### Selecting from crystals that contain lead by formation energy

Candidates from 9 crystals that contain lead are calculated one by one with PBEsol in Quantum ESPRESSO until one has a formation energy of -1.8968 eV/atom within 0.1000 eV/atom. For all candidates, the mean atomic mass is known beforehand and listed below.

| candidate | mean atomic mass (u) |
|---|---|
| Au2SnPbTe4 (I-4) | 153.78 |
| Ge2Sn3Pb (Imm2) | 118.10 |
| TiSnPb2O6 (P4/mmm) | 67.70 |
| PbSe (rock salt) | 143.09 |
| PbSb2Te4 (I-4m2) | 137.30 |
| SrSn2PbO6 (Fm-3m) | 62.82 |
| BaTi2PbO6 (Pm) | 53.63 |
| Si6Ge7Pb2C (P3m1) | 68.96 |
| ZrTiPb2O6 (Cm) | 64.95 |

The choice uses the trend found earlier for crystals that contain lead: a higher mean atomic mass mostly comes with a higher formation energy.

1. The first candidate, PbSe, gives -0.5411 eV/atom.
2. Since the result is too high, we turn to a lower mean atomic mass and take Si6Ge7Pb2C (68.96 u). It gives 0.3241 eV/atom.
3. Contrary to the rule of thumb, the result moved away from the target with Si6Ge7Pb2C. Factors other than the mean atomic mass play a role, and we go on. Since the result is too high, we turn to a lower mean atomic mass and take BaTi2PbO6 (53.63 u). It gives -2.8118 eV/atom.
4. Linearly, the last two results point to a mean atomic mass of about 58.10 u. Among the remaining candidates, SrSn2PbO6 (62.82 u) is closest. It gives -1.8603 eV/atom.

The search therefore ends here, with this crystal as the one sought.